Which of 11 crystals that contain tellurium has a minimum optical phonon frequency of 14 cm⁻¹, within 2 cm⁻¹, is determined by calculating the minimum optical phonon frequency for one candidate at a time with r2SCAN in the unnamed code. Values of volume per atom from earlier calculations are available for all candidates. They are given below.

| candidate | structure | volume per atom (Å³) |
|---|---|---|
| Cd5Te2Se3 | R3m | 31.32 |
| MgTe | P4_2/mnm | 35.23 |
| InCuTe2 | P-4m2 | 30.36 |
| LiGaTe2 | R3m | 29.87 |
| Ga2Cu2Te3S | C2 | 24.91 |
| Zn3TeS2 | P3m1 | 22.42 |
| Mg2BeCd2Te5 | R3m | 32.13 |
| AlCuTe2 | I-42d | 27.39 |
| CdHgTeSe | Pmm2 | 32.21 |
| Cs2TeCl6 | Fm-3m | 32.84 |
| MgTe | NiAs type | 26.32 |

The choice is guided by earlier results for crystals that contain tellurium, in which a larger volume per atom mostly came with a lower minimum optical phonon frequency.

For Ga2Cu2Te3S, the first candidate, a minimum optical phonon frequency of 63 cm⁻¹ is obtained. A larger volume per atom is sought because the last value is too high. The candidate Cs2TeCl6 (32.84 Å³) is taken and gives 46 cm⁻¹. As the last value lies above the target, MgTe (P4_2/mnm), with a larger volume per atom of 35.23 Å³, follows. It yields 15 cm⁻¹. The target of 14 cm⁻¹ is met, so this is the crystal that was looked for.